Searching among crystals of four elements for a given minimum direct gap

We look among 11 crystals of four elements for one with a minimum direct gap of 2.33 eV, within 0.09 eV. The candidates are calculated one after the other with r2SCAN+rVV10, using the unnamed plane-wave code.

The table below lists the formation energy of each candidate, taken from earlier calculations.

| candidate | structure | formation energy (eV/atom) |
|---|---|---|
| LaYTa2S8 | Cm | -1.592 |
| Mg2AlAgS4 | I-42m | -1.333 |
| Y2ScGaN4 | R3m | -1.560 |
| ZrTiCo2Bi2 | P-4m2 | -0.361 |
| Ga2GeSb2S7 | P3m1 | -0.452 |
| BaTi2PbO6 | P4/mmm | -3.038 |
| Sr2ZrTiO6 | I4/m | -3.582 |
| LiWBiO6 | Imma | -1.665 |
| LiBiTeO6 | Imma | -1.130 |
| Al2In4As5P | P3m1 | -0.417 |
| Zn2SiSnP4 | I-4 | -0.322 |

Earlier results for crystals of four elements show that those with a higher formation energy mostly have a smaller minimum direct gap. This guides the choice of the next candidate. For the first candidate, Sr2ZrTiO6, the minimum direct gap comes out at 3.16 eV. That is too high, so the next candidate is a crystal with a higher formation energy: BaTi2PbO6, whose formation energy is -3.038 eV/atom. It gives 2.28 eV. This is the crystal that was sought, so the search stops after two runs.